The task is to find, among 8 crystals that contain sulfur, a crystal whose shear modulus is 16.5 GPa within 0.5 GPa. Calculations with PBEsol+D3 in SIESTA 5.4.2 treat one candidate after another.

For each candidate, the volume per atom is already known from previous calculations:

```
candidate,structure,volume per atom (Å³)
Zn4SO3,P-43m,13.3
Cd4Te3S,Pmm2,30.8
CdZnS2,P3m1,21.7
In2HgS4,I-4,24.2
MgCd3Se2S2,P3m1,25.1
Cd5TeSe2S2,I-4m2,26.7
MgCdS2,R3m,23.5
Ca6Si2SO,C2/m,23.2
```

The choice of candidate follows a pattern seen earlier for crystals that contain sulfur. Where the volume per atom is larger, the shear modulus is mostly lower.

1. The calculation for Ca6Si2SO, the first candidate, gives 24.1 GPa.
2. To lower the result, we choose Cd5TeSe2S2, whose volume per atom of 26.7 Å³ is larger. The calculation gives 12.9 GPa.
3. A straight line through the last two results puts the target at a volume per atom of about 25.6 Å³. Of the remaining candidates, MgCd3Se2S2 comes nearest, with 25.1 Å³, and it gives 12.8 GPa.
4. The calculation for MgCd3Se2S2 moved away from the target. The volume per atom is therefore not the only guide, but the search goes on. Since the value falls short of the target, MgCdS2 follows, with a smaller volume per atom of 23.5 Å³. It yields 16.4 GPa.

This crystal is therefore the one sought, and the search ends after four runs.